## Tuning the mean nearest-neighbour distance of ZnS (P6_3mc) by adjusting the biaxial strain in the (10-10) plane

Calculations with PET-OMat-S+D3(BJ), run in UPET, are used to find the biaxial strain in the (10-10) plane that brings the mean nearest-neighbour distance of ZnS (P6_3mc) to 2.337 Å, allowing 0.001 Å either way. Any answer has to come from a short list, since runs are available at -0.8, 0, +0.8 and +1.6 % and nowhere in between.

We begin at -0.8 %, which yields 2.320 Å. So far the value is too low. Since stretching a crystal usually moves its atoms apart, the next setting to try is +0.8 %, which gives 2.333 Å. The linear estimate from the two latest runs is about +1.29 %. Running at +1.6 %, the nearest possible setting, gives 2.337 Å. That is within the tolerance, so the search stops here.